Calculations with rSCAN in GPAW, made for one candidate at a time, are to find which of 10 crystals of space group P-43m has a volume per atom of 20.7 Å³, within 0.5 Å³.

The candidates and their known mean atomic masses are as follows.

| candidate | mean atomic mass (u) |
|---|---|
| Ge3C5 | 34.7 |
| Si4GeC3 | 27.6 |
| NaLi7O4 | 11.3 |
| Ga3AlN4 | 36.5 |
| Ga4As3P | 66.8 |
| Si3Ge5 | 55.9 |
| NbCu3Se4 | 74.9 |
| Si5C3 | 22.1 |
| TaCu3S4 | 62.5 |
| Al3GaP4 | 34.3 |

For crystals of space group P-43m, previous results indicate that the volume per atom is mostly larger where the mean atomic mass is higher. The search uses this to select candidates.

The search starts with NbCu3Se4, which gives 22.7 Å³.

Too high a result calls for a lower mean atomic mass. The choice falls on Ga4As3P, whose mean atomic mass is 66.8 u, and it gives 22.3 Å³.

A linear estimate from the last two results places the target near a mean atomic mass of 34.4 u. The closest remaining candidate is Al3GaP4, at 34.3 u, which yields 20.5 Å³.

This crystal is therefore the one sought, and the search ends.